This record asks which of 13 crystals that contain barium has a shear modulus of 109 GPa, to within 4 GPa. The shear modulus is calculated for one candidate at a time with LDA in SIESTA 5.4.2.

For each candidate, the volume per atom is already known from earlier calculations and is given here.

\begin{tabular}{lrr}
\hline
candidate & structure & volume per atom (Å³) \\
\hline
Ba2ZrTaO6 & Fm-3m & 13.755 \\
BaSnO2 & P4mm & 17.218 \\
BaSrScTaO6 & F-43m & 13.088 \\
BaCaLi2H6 & Fm-3m & 10.561 \\
KBa2BrO6 & Fm-3m & 14.323 \\
BaSr3Cl8 & Pm-3m & 27.413 \\
BaTiO3 & cubic perovskite & 12.279 \\
BaSiO3 & cubic perovskite & 10.607 \\
BaPbO3 & Imma & 15.620 \\
BaLi2S2 & P-3m1 & 21.609 \\
Ba2ZrSnO6 & P4/mmm & 14.108 \\
Ba4Bi2O & I4/mmm & 34.859 \\
BaSnSO6 & F-43m & 12.201 \\
\hline
\end{tabular}

Earlier results for crystals that contain barium show that those with a larger volume per atom mostly have a lower shear modulus, and this guided the choice of candidates.

First candidate: BaSr3Cl8, 15 GPa.

The value is below the target, so BaTiO3 is chosen for its smaller volume per atom of 12.279 Å³. Its result is 129 GPa.

On a linear estimate the target corresponds to a volume per atom of about 14.934 Å³. Among those left, KBa2BrO6 lies closest with 14.323 Å³. Its result is 50 GPa.

Taking the last two results as points on a straight line places the target at a volume per atom near 12.796 Å³. With 13.088 Å³, BaSrScTaO6 is the nearest remaining candidate. It gives 112 GPa.

This crystal meets the target within the tolerance, and the search finished after four runs.